The search looks among 15 crystals that contain tin for one with a mean nearest-neighbour distance of 2.9581 Å, within 0.0300 Å. Each candidate is calculated in turn with PET-OMat-S in UPET 0.3.1.

The table below gives the known mean atomic mass of every candidate.

```
candidate           mean atomic mass (u)
Sr2TiSnO6 (P4/mmm)                    44
Si2Ge3Sn5 (R3m)                       87
Si4SnC5 (R3m)                         29
Y2CuSnS6 (P-6m2)                      55
SrLi2SnS4 (I-42m)                     44
Si8GeSn3 (P31m)                       54
LaPtSn (P-62m)                       151
Zn2GeSnAs4 (Aem2)                     78
MgSnO2 (Imma)                         44
WSnC2 (P3m1)                          82
Pd3Sn2Sb2 (Cm)                       114
Cr6GeSn (P-3m1)                       63
Si4GeSn5 (R3m)                        78
Mn6GaSn (P-6m2)                       65
Ni2CuSn (P-6m2)                       75
```

In crystals that contain tin, the mean atomic mass and the mean nearest-neighbour distance mostly rise together, as earlier results show. Those with a higher mean atomic mass thus tend to have a larger mean nearest-neighbour distance. This guided the search. The search begins with Ni2CuSn, which gives 2.4319 Å. This is too low. A crystal with a higher mean atomic mass is next. This is LaPtSn, with a mean atomic mass of 151 u. It gives 2.9731 Å. The crystal meets the condition. The search took two runs.